Using GFN1-xTB in tblite, we work through 15 point defects in crystals that contain arsenic, one at a time, in search of a change in volume per atom of 0.5 % within 0.1 %. The following table shows the distance to the site's neighbours of each candidate, taken from earlier calculations.

| candidate | crystal structure | defect | mean distance to neighbours (Å) |
|---|---|---|---|
| InAs | I-4m2 | 12.5% S, −1% biaxial strain in the (001) plane | 2.6033 |
| Al4Ga4SbAs7 | Pm | Zn-doped, cell of 32 atoms | 2.5429 |
| B6AsP5 | Cm | 6.67% Si | 1.9826 |
| Ga3As2P | P3m1 | Be-doped, cell of 24 atoms | 2.3195 |
| Al5AsP4 | I-4m2 | S-doped, cell of 30 atoms | 2.4352 |
| Al2AsP | R3m | S-doped, +1.5% biaxial strain in the (0001) plane, cell of 28 atoms | 2.4420 |
| GaB5As6 | Cm | Si-doped, cell of 36 atoms | 2.0066 |
| Al2In5AsP6 | Imm2 | Hg-doped, cell of 28 atoms | 2.6416 |
| In3AsP2 | P3m1 | 8.33% Zn | 2.5246 |
| AlGa2As3 | Imm2 | Hg-doped, cell of 30 atoms | 2.6993 |
| AlAs | wurtzite | P-doped, cell of 36 atoms | 2.3613 |
| BAs | P6_3/mmc | C-doped, cell of 48 atoms | 1.5441 |
| Al2Ga3As5 | R3m | Se-doped, cell of 40 atoms | 2.5594 |
| GaAlAs2 | R3m | Be-doped, cell of 28 atoms | 2.3277 |
| AlGa3InAs5 | R3m | Sn-doped, cell of 30 atoms | 2.6657 |

Among point defects in crystals that contain arsenic, a larger distance to the site's neighbours mostly goes with a larger change in volume per atom, according to earlier results. The search uses this to pick the next candidate.

The search starts at Hg-doped Al2In5AsP6, whose change in volume per atom is 1.2 %.

The result is too high. A smaller distance to the site's neighbours points to In3AsP2 with 8.33% Zn, with 2.5246 Å, and the calculation gives −0.6 %.

A straight line through the last two results crosses the target at a distance to the site's neighbours near 2.5961 Å. We therefore calculate InAs with 12.5% S, whose distance to the site's neighbours of 2.6033 Å is closest, and get 0.6 %.

This crystal is the one the search looks for, so it ends here.